Finding the strain along [010] under uniaxial stress at which TaNb2AsO10 (Pm) reaches a target effective hole mass

The aim was to find the strain along [010] under uniaxial stress that brings the effective hole mass of TaNb2AsO10 (Pm) to 1.732 mₑ, within a tolerance of 0.004 mₑ, on the basis of r2SCAN calculations carried out in VASP 6.6.1. Runs can be carried out only at -3, -2, -1 and 0 %, with no intermediate settings.

The first run, at 0 %, gives 1.721 mₑ. With the first run placed at one end of the range of settings and its result too low, all remaining candidates lie on a single side. Among them, −2 % comes next, and it gives 1.792 mₑ. Because the target lies between the values found at −2 % and 0 %, a run at −1 %, between these settings, followed and gave 1.739 mₑ. Between the neighbouring settings −1 % and 0 %, the result passes through the target of 1.732 mₑ, yet neither of them lies within the tolerance. The setting −1 % comes closest, giving 1.739 mₑ, and a straight line between the two results reaches the target at about −0.6 %.

The following table gathers the complete set of runs from the preceding discussion, ordered as they were made.

```
strain (%)  hole mass (mₑ)
0                    1.721
−2                   1.792
−1                   1.739
```